# Finding the biaxial strain in the (111) plane at which ZrN (rock salt) reaches a given volume per atom

Consider ZrN (rock salt). Calculations with PBEsol in SIESTA are used to find the biaxial strain in the (111) plane at which its volume per atom equals 11.531 Å³, to within 0.020 Å³. We are restricted to the settings -2.4, -1.6, -0.8 and 0 %, and no other runs can be performed.

Our first run is made at -1.6 %, and it gives 11.649 Å³.
So far the value is too high. Since stretching a crystal usually gives it more volume, the next setting should lie on the side that corrects this, and we therefore try -2.4 %, which gives 11.538 Å³.
This falls within the tolerance, and with it the search ends after two runs in all.